### Finding the share of Pb replaced by Sr that gives PbO (P4/nmm) a wanted volume per atom

Question: at what share of Pb replaced by Sr is the volume per atom of PbO (P4/nmm) equal to 16.6 Å³, within 0.2 Å³? Method: LDA calculations with SIESTA. Keep in mind that runs can be done at 0, 50, 75 and 100 % and nowhere in between.

The search begins at 0 %, which gives 19.4 Å³. The first result, taken at an end of the range, was too high. That leaves settings on one side only, so we go on with 50 %, which yields 16.7 Å³. That is close enough to 16.6 Å³, so we stop.